The aim of this search is to identify, among 12 crystals of space group P-6m2 that contain oxygen, one whose minimum direct gap equals 4.066 eV to within 0.100 eV. Each candidate was calculated individually with the unnamed code at the r2SCAN level.

The table below lists the candidates together with their mean atomic mass, which is known in advance.

```
candidate  mean atomic mass (u)
RbSrCO3F                   36.0
GeSnO4                     42.6
Sc2AlBiO6                  42.2
KCdCO3F                    32.9
SnSiO4                     35.1
Y2ScAlO6                   34.6
YSc2AlO6                   30.2
LaScO3                     46.4
KSrCO3F                    29.4
LuGaIn2O6                  57.0
AlGaIn2O6                  42.2
LuSc2AlO6                  38.8
```

For crystals of space group P-6m2 that contain oxygen, earlier calculations indicate that the minimum direct gap is mostly smaller where the mean atomic mass is higher. This relation informed the order in which candidates were examined. For RbSrCO3F, taken first, the result is 4.773 eV. As the result exceeds the target, we turned to AlGaIn2O6, whose mean atomic mass is higher (42.2 u). The calculated value is 2.825 eV. The last two results, connected by a straight line, point to a mean atomic mass of around 38.3 u. Of those remaining, LuSc2AlO6 lies nearest at 38.8 u and yields 4.152 eV. This crystal is therefore the one sought, and the search ends here.